### Finding the biaxial strain in the (100) plane that gives Mg6ZnO7 (C2/m) a target minimum direct gap

For Mg6ZnO7 (C2/m), the biaxial strain in the (100) plane is varied until the minimum direct gap reaches 4.15 eV within 0.01 eV. Each run is a PBE calculation in SIESTA 5.4.2. All structures were first relaxed with PBEsol, and these relaxed structures were used here. No values are stored for settings other than -1, -0.5, 0, +0.5 and +1 %.

Starting at 0 % gives a value of 4.10 eV.

At this point the value is too low. To find out which way to go, a run at -1 % is added, and it gives 4.19 eV.

A linear estimate from the previous two runs gives about -0.56 %. Next comes -0.5 %, the nearest available setting, with 4.15 eV.

With the target of 4.15 eV met within the tolerance, the search ends.